## Finding a crystal with the wanted density among crystals of space group C2/m

Using PBEsol in VASP, I went through 11 crystals of space group C2/m one at a time to find one with a density of 9.2 g/cm³, allowing 0.3 g/cm³.

Here is the mean atomic mass for each candidate, which was known beforehand.

```
candidate  mean atomic mass (u)
Ti2V2CN                    37.3
Hf3As2                    137.1
TiAgS2                     55.0
Ta2Nb2CN3                  75.2
Ta2Nb3N5                   71.1
InCu2                      80.6
ZrHfC2                     73.4
In4SiO8                    47.3
Si7C                       26.1
LiAgF                      44.6
Fe2Ni5                     57.9
```

Among crystals of space group C2/m, earlier results showed mean atomic mass and density mostly rising together: a higher mean atomic mass usually meant a higher density. This guided the choice.

The first candidate was In4SiO8, and its density came out as 6.1 g/cm³. Too low, so I moved to a higher mean atomic mass and tried Ta2Nb2CN3, whose mean atomic mass is 75.2 u. The result was 11.8 g/cm³. The last two points, on a straight line, pointed to a mean atomic mass of about 62.5 u. Among the remaining crystals, Fe2Ni5 with 57.9 u was closest. It gave 9.1 g/cm³. That was within the tolerance of the target, so this crystal was the one I was looking for.